This record addresses the following question: at which pressure does the change in volume per atom of ZrC (rock salt) reach −5.14 %, within 0.30 %? The answer is determined by calculations with PBEsol in VASP 6.6.1. Calculations are available only at the following settings: 4, 8, 12 and 16 GPa.

The run at 12 GPa, the first of the series, gives −4.53 %. As the result exceeds the target and its dependence is not yet known, a further run is made at 8 GPa. It gives −3.13 %.

Moving in that direction led away from the target. The next calculation, at 16 GPa, gives −5.84 %. The closest result, −4.53 %, was obtained with 12 GPa, but it is not within the tolerance. Neither is the result of the neighbouring setting. The two settings, 12 GPa and 16 GPa, give values on either side of −5.14 %, and a linear estimate places the target at approximately 13.9 GPa.